The strain along [001] under uniaxial stress is sought at which the volume per atom of NiPd7B4 (Cm) comes to 12.28 Å³, to within 0.01 Å³. Runs use r2SCAN with VASP. The entries for this crystal cover -2.4, -1.6, -0.8 and 0 % and no other settings.

The search begins at 0 % with a result of 12.37 Å³.

So far the value is too high. It is known that stretching a crystal usually gives it more volume. Accordingly −1.6 % is tried next and yields 12.31 Å³.

By linear estimate from the last two runs, the target lies near −2.40 %. The run at −2.4 %, the closest setting available, gives 12.28 Å³.

With 12.28 Å³ at −2.4 %, the result is within tolerance, and the search ends after three runs.

The table below gives every run in the order it was made.

```
strain (%)  volume per atom (Å³)
0                          12.37
−1.6                       12.31
−2.4                       12.28
```